### The biaxial strain in the (001) plane at which GaAlSb2 (P-4m2) attains a specified Poisson's ratio

This brief records a search for the biaxial strain in the (001) plane that brings the Poisson's ratio of GaAlSb2 (P-4m2) to 0.2432, to within 0.0010, using PBEsol as implemented in Quantum ESPRESSO. Calculations are available only at the following settings: -1.2, 0, +1.2 and +2.4 %.

The search begins at 0 %, which gives 0.2610. The value exceeds the target, and one run alone does not indicate the direction of change. A second run at −1.2 % yields 0.2713. A linear estimate from the last two results places the target near +2.1 %. At +2.4 %, the closest setting available, the value is 0.2434. With this result inside the tolerance, the search stops.